In this exercise we ask at which biaxial strain in the (010) plane the volume per atom of Ti4CN3 (Cmmm) reaches 9.984 Å³, within 0.020 Å³. We answer the question with PET-OMat-S calculations in UPET 0.3.1. The calculations in this exercise can only be run at the following settings: -0.8, 0, +0.8 and +1.6 %.

At 0 %, where we start, the calculation gives 9.761 Å³.

Our current result is too low, and we know that stretching a crystal usually gives it more volume. This tells us which side of the range to search, and the next run, with +1.6 %, gives 9.994 Å³. This lies within the tolerance of the target, so the search ends here.